Finding the biaxial strain in the (001) plane at which CsF (rock salt) reaches a chosen minimum direct gap

Here I looked for the biaxial strain in the (001) plane that gives CsF (rock salt) a minimum direct gap of 5.72 eV, allowing a deviation of 0.01 eV. All runs used PBEsol+D3 in SIESTA 5.4.2. Keep in mind that we can only run the calculations at 0, +1, +2 and +3 %, so the answer has to be one of those settings.

I started at +3 %, which gives 5.53 eV. Starting at an extreme setting has a useful consequence here: the value was too low, so every remaining candidate lies on the same side. The next run used +1 % and returned 5.72 eV. This is close enough to the target of 5.72 eV, and the search ends after two runs.